## Searching films that contain oxygen for a given electron affinity

The question addressed here is which of 8 films that contain oxygen reaches an electron affinity of 2.70 eV, allowing a deviation of 0.09 eV. Candidates were calculated singly with PBE0 in the unnamed plane-wave code. All calculations start from structures relaxed with r2SCAN.

The table below gives, for each candidate, the band gap obtained in earlier calculations.

| candidate | crystal structure | film | band gap (eV) |
|---|---|---|---|
| Zn2SiO4(010) | Pbam | 9.4 Å | 4.589 |
| YPO4(110) | I4_1/amd | 9.7 Å | 7.171 |
| NbAlO4(010) | Pbcn | 5.6 Å | 6.244 |
| CdSnO3(11-20) | R-3 | 5.5 Å | 3.467 |
| KSbO3(10-11) | R-3 | 18.2 Å | 5.039 |
| ZrSO(101) | P4/nmm | 9.3 Å | 2.969 |
| SrBiClO2(100) | Cmcm | 11.4 Å | 3.582 |
| Sr2GaSbO6(100) | I4/m | 11.0 Å | 3.323 |

Earlier results for films that contain oxygen show that those with a larger band gap mostly have a smaller electron affinity. This tendency guides the choice of the next candidate. For YPO4(110), the first candidate, the calculated electron affinity is 1.73 eV. The next candidate is NbAlO4(010), selected for its smaller band gap of 6.244 eV, since the previous value was too low. Its result is 2.69 eV. This is the crystal that was looked for, and the search concludes after two runs.